The task is to find the strain along [010] under uniaxial stress at which AlGa2P3O12 (C2) has a volume per atom of 13.716 Å³, within 0.010 Å³, using PET-OMat-S calculations in UPET. The calculations can only be run at a fixed set of settings: 0, +1, +2 and +3 %.

To begin with, a calculation at 0 % yields 13.644 Å³.

It is well established that stretching a crystal usually gives it more volume. Given that the current value is too low, +2 % is the natural next choice, and it yields 13.803 Å³.

Going by a straight line through the last two runs, the target should be near +0.9 %. The nearest setting, +1 %, produces 13.722 Å³.

Close enough: the search is complete.

The table below lists every run described above, in the order in which it was made.

```
strain (%)  volume per atom (Å³)
0                         13.644
2                         13.803
1                         13.722
```